Calculations with HSE06 in VASP 6.6.1 are used to search 12 crystals that contain tantalum. The target is a band gap of 3.57 eV, with a tolerance of 0.20 eV. One candidate is calculated at a time. The geometries were not relaxed with the same method. They had been relaxed with PBEsol in advance. We already know the mean atomic mass of all candidates. It is listed below.

| candidate | structure | mean atomic mass (u) |
|---|---|---|
| ScTaNbAlO8 | Cm | 39.5 |
| TaNbCr2O8 | Imm2 | 42.2 |
| TaVSe5 | P-1 | 89.5 |
| TaNbO5 | Pmm2 | 50.6 |
| La2TaNbO8 | P2 | 56.6 |
| Ta2ZnO6 | P4_2/mnm | 58.1 |
| KLiTa2O6 | R3 | 50.4 |
| Ta2ZnCd3N6 | C2/m | 70.7 |
| Ta4NbP5 | P-6m2 | 97.2 |
| Sr2TaBiO6 | R-3 | 66.1 |
| Li4TaNb2BiO12 | C2 | 39.8 |
| TaSbO5 | I4mm | 54.7 |

We draw on earlier results for crystals that contain tantalum. In these, a higher mean atomic mass usually comes with a smaller band gap. The search is guided accordingly.

First, KLiTa2O6 is calculated. Its band gap is 6.16 eV.

This is too high. The next candidate should have a higher mean atomic mass. We take Ta2ZnCd3N6, with a mean atomic mass of 70.7 u. It gives 1.99 eV.

A straight line through the last two results puts the target at a mean atomic mass of about 63.0 u. Of the remaining candidates, Sr2TaBiO6 comes nearest, at 66.1 u. It gives 3.45 eV.

The result matches the target of 3.57 eV. This crystal is the one sought.